The aim was to find the pressure at which the maximum zone-centre phonon frequency without LO shift of GaAlSb2 (P-4m2) reached 330.03 cm⁻¹, within 1.00 cm⁻¹. Each run was a PET-OMAD-S calculation in UPET. The calculations could be set up only at the following settings: 0, 1, 2 and 4 GPa.

At 0 GPa, the first result was 322.53 cm⁻¹.

Starting from an extreme setting gave a value that was too low. With every remaining setting on one side, 1 GPa was tried next, and the result was 329.94 cm⁻¹. This met the target within the tolerance. In all, two runs were made.